### Fe3Co (P4/mmm): finding the biaxial strain in the (001) plane that gives a chosen in-plane stress

At what biaxial strain in the (001) plane does the in-plane stress of Fe3Co (P4/mmm) reach 3.728 GPa, within 0.400 GPa? Calculations with PBEsol in VASP answer this question. The settings open to calculation are -1.5, -0.75, +0.75 and +1.5 %.

Starting at -0.75 %, we obtain -2.074 GPa.

The current value is too low. Since more stretching needs more tensile stress, the setting should move accordingly. The next run uses +0.75 %. Its value is 1.921 GPa.

The last two runs define a straight line. It meets the target at roughly +1.43 %, so the next run is at +1.5 %. The value is 3.913 GPa.

This lies within the tolerance. The search ends here.